The question was which of 12 crystals of two elements comes to a minimum direct gap of 8.81 eV, within 0.20 eV. I calculated the minimum direct gap one candidate at a time with RPBE in SIESTA 5.4.2.

Each candidate's mean nearest-neighbour distance was already available from earlier calculations, and the table below lists them.

```json
[
  {"candidate": "SiGe", "structure": "C2/c", "mean nearest-neighbour distance (Å)": 2.424},
  {"candidate": "PbSe", "structure": "zinc blende", "mean nearest-neighbour distance (Å)": 3.029},
  {"candidate": "AlN", "structure": "NiAs type", "mean nearest-neighbour distance (Å)": 2.088},
  {"candidate": "ZrO2", "structure": "P4_2/mnm", "mean nearest-neighbour distance (Å)": 2.128},
  {"candidate": "In2O3", "structure": "R-3c", "mean nearest-neighbour distance (Å)": 2.191},
  {"candidate": "Na2O", "structure": "Pn-3m", "mean nearest-neighbour distance (Å)": 2.216},
  {"candidate": "TiO2", "structure": "I4_1/amd", "mean nearest-neighbour distance (Å)": 1.962},
  {"candidate": "ZnSe", "structure": "zinc blende", "mean nearest-neighbour distance (Å)": 2.516},
  {"candidate": "ZrO2", "structure": "P4_2/nmc", "mean nearest-neighbour distance (Å)": 2.087},
  {"candidate": "ZnTe", "structure": "wurtzite", "mean nearest-neighbour distance (Å)": 2.707},
  {"candidate": "SiO2", "structure": "P6_3/mmc", "mean nearest-neighbour distance (Å)": 1.630},
  {"candidate": "BN", "structure": "zinc blende", "mean nearest-neighbour distance (Å)": 1.576}
]
```

For crystals of two elements, earlier results show the mean nearest-neighbour distance and minimum direct gap mostly move in opposite directions: where the mean nearest-neighbour distance is larger, the minimum direct gap is mostly smaller. That guided the choice.

I started with SiGe, whose minimum direct gap came out at 0.91 eV.

Being too low, the result pointed to a crystal with a smaller mean nearest-neighbour distance. That was BN, at 1.576 Å, with a result of 8.80 eV.

That makes this crystal the one being looked for, and the search stops here.